# Finding the strain along [110] under uniaxial stress that gives Cs2LiInCl6 (P4/mmm) a wanted volume per atom

At which strain along [110] under uniaxial stress does the volume per atom of Cs2LiInCl6 (P4/mmm) reach 27.801 Å³, within 0.020 Å³? This is answered with PET-MAD-S 1.6+D3(BJ) calculations in UPET. The available settings are 0, +1.2, +2.4 and +3.6 %. Runs at other values are not possible.

Starting at +3.6 %, the value comes out as 28.244 Å³. The value so far is too high. Since stretching a crystal usually gives it more volume, the next setting should lie on the side that corrects this, so the next run uses +2.4 %. It gives 28.094 Å³. A linear estimate through the two latest runs points to about +0.1 %. Taking the nearest setting, 0 %, we obtain 27.812 Å³. The result falls within the tolerance. No further runs are needed.